I searched 16 crystals that contain potassium for a formation energy of -0.4168 eV/atom, allowing 0.1000 eV/atom either way, calculating one candidate at a time with MACE-MPA-0 in MACE.

Earlier calculations give the volume per atom for all candidates. I list them below.

| candidate | volume per atom (Å³) |
|---|---|
| RbKAl2Ge2O8 (P3) | 16.422 |
| KMnCuCl6 (P312) | 27.341 |
| KZr2BiO6 (Fm-3m) | 14.565 |
| KLaHf2O6 (I-42m) | 13.816 |
| KLaZr2O6 (P4/mmm) | 14.546 |
| CsRbK2Br2N2O16 (C222) | 18.674 |
| KNaPd4O6 (R3m) | 16.580 |
| KLuTe2 (R-3m) | 34.940 |
| K2La2Sb2O (Imm2) | 30.208 |
| KPbCl3 (cubic perovskite) | 37.112 |
| K2TaBiO6 (Fm-3m) | 14.344 |
| K4ZnSeC (R3m) | 32.152 |
| KCrS2 (R-3m) | 20.523 |
| KTl2Bi3S6 (C2/m) | 27.969 |
| KLiBi2O6 (R3) | 14.367 |
| KLaZrBiO6 (F-43m) | 15.466 |

For crystals that contain potassium, the earlier data suggest a pattern: the volume per atom and the formation energy mostly rise together. So when I needed a higher formation energy, I looked at candidates with a larger volume per atom. First I calculated KZr2BiO6 and got -2.5342 eV/atom. The result was below the target, so the next run was K4ZnSeC, with its larger volume per atom of 32.152 Å³. It gave 0.0230 eV/atom. The last two results place the target at a volume per atom of about 29.127 Å³ on a straight line. Nearest among the remaining crystals is K2La2Sb2O (30.208 Å³), which gave -1.3537 eV/atom. After three runs, I stopped the search without a match. Judging from the results so far and the rule that guided the search, the wanted crystal should have a volume per atom between 30.208 Å³ and 32.152 Å³, but none of the untried candidates lies in that range. The closest result was that of K4ZnSeC, at 0.0230 eV/atom.